Searching crystals that contain selenium for a given maximum zone-centre phonon frequency without LO shift

Which of 10 crystals that contain selenium has a maximum zone-centre phonon frequency without LO shift of 293.3 cm⁻¹, within 20.0 cm⁻¹? I calculate the maximum zone-centre phonon frequency without LO shift with MACE-MPA-0 in MACE 0.3.16, one candidate at a time. The table below lists the mean nearest-neighbour distance of each candidate, taken from earlier calculations.

| candidate | mean nearest-neighbour distance (Å) |
|---|---|
| MgHg5Se3S3 (Pm) | 2.5932 |
| HfSn3Se8 (I-42m) | 2.6772 |
| La2SnPbSe6 (I4/m) | 2.7779 |
| LiGaSe2 (Ibam) | 2.5198 |
| Mg7ZnSe8 (Cmmm) | 2.7318 |
| Hg6TeSe2S3 (P3m1) | 2.6537 |
| Ge2TeSe (R3m) | 2.7671 |
| NaGaSe2 (I4/mcm) | 2.6642 |
| SrAl2B2Se7 (R32) | 2.1328 |
| TaSeN (P2_1/c) | 2.2283 |

To pick candidates, I rely on what earlier results show for crystals that contain selenium: those with a larger mean nearest-neighbour distance mostly have a lower maximum zone-centre phonon frequency without LO shift.

For SrAl2B2Se7, the first candidate, I get a maximum zone-centre phonon frequency without LO shift of 689.6 cm⁻¹.

Too high. The next candidate should have a larger mean nearest-neighbour distance, so I pick Hg6TeSe2S3 (2.6537 Å), which gives 241.8 cm⁻¹.

By a straight line through the two latest results, the target should lie at a mean nearest-neighbour distance near 2.5938 Å. The remaining crystal closest to this is MgHg5Se3S3 (2.5932 Å). Its result is 298.0 cm⁻¹.

This is the crystal I was looking for, so the search ends after three runs.